Which of 9 crystals that contain phosphorus has a mean nearest-neighbour distance of 2.339 Å, to within 0.010 Å? Calculations with PBEsol in VASP, one candidate at a time, answer this.

The table below gives the mean atomic mass of each candidate, which is already known.

| candidate | mean atomic mass (u) |
|---|---|
| Ag3Pb3AsP2 (P-6) | 120.23 |
| WP2 (P-6m2) | 81.93 |
| CaMnFeP2 (I-4m2) | 42.56 |
| ZnPbSbP (Pmm2) | 106.33 |
| B3SbP4 (P-4m2) | 34.76 |
| AlGa7Sb2As5P (Pm) | 72.76 |
| AlGaIn2AsP3 (Amm2) | 61.77 |
| Al2SbP (P3m1) | 51.67 |
| Ga6As5P (Cm) | 68.66 |

In earlier work on crystals that contain phosphorus, the mean nearest-neighbour distance has generally been larger where the mean atomic mass is higher, so we pick candidates with that in mind.

Starting with AlGaIn2AsP3, the result is 2.432 Å.

The result is too high. Choosing a lower mean atomic mass, we take CaMnFeP2, whose mean atomic mass is 42.56 u, and get 2.358 Å.

The last two results, taken on a straight line, reach the target at a mean atomic mass of approximately 37.63 u. The candidate closest to this value is B3SbP4 (34.76 u), for which the result is 2.068 Å.

The search has ended without a match. Going by the results so far and the rule that guided the search, the crystal we are after should have a mean atomic mass between 34.76 u and 42.56 u, but none of the untried candidates falls in that range. The nearest result was for CaMnFeP2, at 2.358 Å.